**Adjusting biaxial strain in the (0001) plane to reach a target mean nearest-neighbour distance in HfTi3WC5 (R3m)**

This search finds the biaxial strain in the (0001) plane that brings the mean nearest-neighbour distance of HfTi3WC5 (R3m) to 2.1579 Å, with a tolerance of 0.0007 Å. All runs were done with PBEsol in CP2K 2026.2. For this question, the choice is limited to -1.5, -1, -0.5 and 0 %, since those are the only settings at which runs are possible.

A first calculation at -1 % returns 2.1623 Å. At this point the result is too high. It is known that stretching a crystal usually moves its atoms apart. Following that, the next run uses -1.5 %, and the value there is 2.1575 Å. That meets the target within the tolerance, which ends the search after two runs. Exactly 2.1579 Å corresponds, by interpolation between the runs, to about -1.458 %.